**The biaxial strain in the (001) plane at which La2MgO4 (I4/mmm) reaches the wanted density**

Our aim was to tune the biaxial strain in the (001) plane until the density of La2MgO4 (I4/mmm) came within 0.01 g/cm³ of 6.20 g/cm³. All runs were done in VASP 6.6.1 with LAK. Only the settings -0.8, 0, +0.8 and +1.6 % were possible for the runs.

The run at 0 % comes out at 6.26 g/cm³.
Our current value is too high. From physics we expect that stretching a crystal usually lowers its density. Following that, we chose +1.6 %, and it gave 6.14 g/cm³.
From a straight line through the last two runs we expect the target at about +0.80 %. The nearest setting is +0.8 %, giving 6.20 g/cm³.
This meets the target of 6.20 g/cm³ within the tolerance, which ends the search.